# A crystal with a set maximum gap near the Fermi level, sought among carbon-doped crystals

The 11 candidates are carbon-doped crystals, and the aim is a maximum gap near the Fermi level of 0.58 eV within 0.04 eV. Calculations use PBE in Quantum ESPRESSO 7.5, one candidate per run.

Values of distance to the site's neighbours from earlier calculations are given for each candidate in the table below.

```
candidate  crystal structure                     defect  mean distance to neighbours (Å)
ScAlN2                  R-3m  C-doped, cell of 28 atoms                             2.17
SiGe5N8                   Pm  C-doped, cell of 28 atoms                             1.90
Zr3Ge3N8                  R3  C-doped, cell of 28 atoms                             2.05
Hf3Si3N8                  R3  C-doped, cell of 28 atoms                             1.92
Sc4InN5                 C2/m  C-doped, cell of 30 atoms                             2.29
SiGeN2O                   Cm  C-doped, cell of 30 atoms                             1.87
AlGa4InN6               P3m1  C-doped, cell of 48 atoms                             1.98
Al4P3N                 P-43m  C-doped, cell of 32 atoms                             1.99
Sc3InN4                 Fmmm  C-doped, cell of 32 atoms                             2.29
Zr3Sn3N8                R-3m  C-doped, cell of 28 atoms                             2.23
Ge3N4                 P6_3/m  C-doped, cell of 28 atoms                             1.92
```

Earlier results for carbon-doped crystals show that those with a larger distance to the site's neighbours mostly have a smaller maximum gap near the Fermi level. This was used to guide the choice.

The first candidate is C-doped Zr3Sn3N8, with a maximum gap near the Fermi level of 1.30 eV.

Since the last value exceeds the target, a candidate with a larger distance to the site's neighbours is chosen. C-doped Sc4InN5 (2.29 Å) gives 0.58 eV.

The crystal sought has been found.